This section searches 10 crystals of space group I-4m2 for one with an effective electron mass of 0.352 mₑ to within 0.020 mₑ, calculating the effective electron mass of each candidate in turn with SCAN in VASP 6.6.1. Table: minimum direct gap of the candidates, from earlier calculations.

```
candidate  minimum direct gap (eV)
Al2InSb3                      1.02
Al2BAsP2                      1.14
Al3Sb2As                      1.21
KAlF4                         7.46
Si5Sn                         0.49
KInF4                         4.82
KGaF4                         6.09
Al2InP3                       2.11
Al2InAs3                      1.46
Si2SnC3                       2.05
```

Earlier results for crystals of space group I-4m2 show that those with a larger minimum direct gap mostly have a larger effective electron mass. This guides the choice of candidates.

Starting with Si5Sn gives 0.291 mₑ.

Below target, so the next choice is Al2BAsP2, with a larger minimum direct gap of 1.14 eV. It yields 0.342 mₑ.

With a deviation from 0.352 mₑ inside the tolerance, this crystal is the one sought.